For GaN (wurtzite), we look for the strain along [1-100] under uniaxial stress at which the density equals 5.969 g/cm³ within 0.008 g/cm³. Each run uses Stillinger-Weber in LAMMPS. The setting must come from the list -3, -1.5, 0, +1.5 and +3 %, as these are the only values at which a run is possible.

The first run, at 0 %, gives 6.054 g/cm³.
The value so far is too high. Since stretching a crystal usually lowers its density, the next run moves to +3 %, which gives 5.973 g/cm³.
The result is close enough to the target of 5.969 g/cm³, so no further run is needed.